Finding the biaxial strain in the (001) plane at which Fe (I4/mmm) reaches a chosen volume per atom

This part asks at which biaxial strain in the (001) plane the volume per atom of Fe (I4/mmm) comes to 10.630 Å³, with a tolerance of 0.020 Å³. To answer this, calculations were run with PBE in VASP. No settings other than -3, -2, -1 and 0 % can be used in the calculations.

The value at 0 %, the first setting tried, is 10.767 Å³. The current result is too high. From physics it is known that stretching a crystal usually gives it more volume. Following this, the next run used -2 % and gave 10.508 Å³.

The last two results suggest, using a straight line, that the target lies at about -1.1 %. The run at -1 %, the nearest available setting, gives 10.635 Å³. This result is close enough to the target of 10.630 Å³, and the search stops after three runs.

To make the steps easier to follow, every run described above is listed in the table below in the order it was made.

```
strain (%)  volume per atom (Å³)
0                         10.767
-2                        10.508
-1                        10.635
```